Suppose we want the maximum zone-centre phonon frequency without LO shift of Si2N2O (Cmc2_1) to be 1083.00 cm⁻¹, within 2.00 cm⁻¹. At which biaxial strain in the (010) plane does this happen? We find out through calculations with PBEsol, run in VASP 6.6.1. Only -3, -2, -1 and 0 % are available as settings for the runs, and any answer must be chosen from among them.

Our first calculation, at −1 %, yields 1073.50 cm⁻¹. This is too low, but from a single run we cannot yet tell which way to go, so we make a second run at −3 %. It gives 1091.31 cm⁻¹.

A linear estimate from the last two runs points to roughly −2.1 %. The nearest setting we can use is −2 %, which gives 1083.69 cm⁻¹. This is close enough to 1083.00 cm⁻¹ to count as a match, so no further runs are needed. In total we made three runs.